Among 13 crystals of four elements, the search looks for one whose mean nearest-neighbour distance comes to 1.86 Å, give or take 0.04 Å, calculating candidates one by one with SCAN+rVV10 in VASP. The table below lists the mean atomic mass of each candidate, which is already known.

\begin{tabular}{lr}
\hline
candidate & mean atomic mass (u) \\
\hline
Zr2V2C3N (R-3m) & 41.80 \\
LuScB2O6 (R-3) & 33.75 \\
Bi4Te4SO (P2/m) & 139.44 \\
SrTiNiAs2 (I-4m2) & 68.80 \\
HgPb5Se2S4 (P-6m2) & 126.90 \\
Al3CuAs2Se2 (P-4m2) & 56.53 \\
AlSiCN (P3m1) & 20.27 \\
AlGaBP3 (P3m1) & 33.41 \\
ZrSi3Ge3C (P3m1) & 50.67 \\
ZnAlSbTe (R3m) & 85.43 \\
LiIn3Sb2Te2 (P-4m2) & 106.27 \\
InNiAuSn (P3m1) & 122.30 \\
Al4InSb4P (I-4) & 74.08 \\
\hline
\end{tabular}

Earlier results for crystals of four elements offer a useful guide: among them, a higher mean atomic mass mostly goes with a larger mean nearest-neighbour distance. That pattern shapes the choice of which candidate to try.

The first candidate is Al3CuAs2Se2, and its mean nearest-neighbour distance comes out at 2.42 Å. That is too high, so the next candidate should have a lower mean atomic mass: AlSiCN, with 20.27 u. It gives 1.84 Å. With that, the target of 1.86 Å is met within the tolerance, and the search has found its crystal after two runs.